The task: find one of 13 crystals of four elements whose mean nearest-neighbour distance is 2.458 Å, within 0.010 Å. We calculate candidates one by one with GFN1-xTB in tblite 0.8.0. The table gives the known mean atomic mass of each candidate.

| candidate | mean atomic mass (u) |
|---|---|
| Al3GaBAs5 (R3m) | 54 |
| Si7Ge2SnC2 (Cm) | 40 |
| Al2Ga3As4P (R3m) | 59 |
| Al4SbAs2P (P-42m) | 51 |
| WMoSe2S2 (R3m) | 84 |
| NbWMo2S8 (P-6m2) | 60 |
| In4SbAsP2 (P1) | 90 |
| Al2InBP4 (Pmm2) | 38 |
| Ga2In3BN6 (P3m1) | 48 |
| Al3GaAsP3 (R3m) | 40 |
| Ga4SbAs2P3 (Cm) | 64 |
| Si3Ge4Sn2C (Cm) | 62 |
| Ga4In2SbAs5 (P3m1) | 84 |

The choice follows a trend from earlier results for crystals of four elements: a higher mean atomic mass mostly comes with a larger mean nearest-neighbour distance.

The search begins with WMoSe2S2, at a mean nearest-neighbour distance of 2.476 Å. The result lies above the target. The next candidate needs a lower mean atomic mass. We take Ga4SbAs2P3 (64 u) and get 2.454 Å. This is the crystal we are looking for, so the search ends.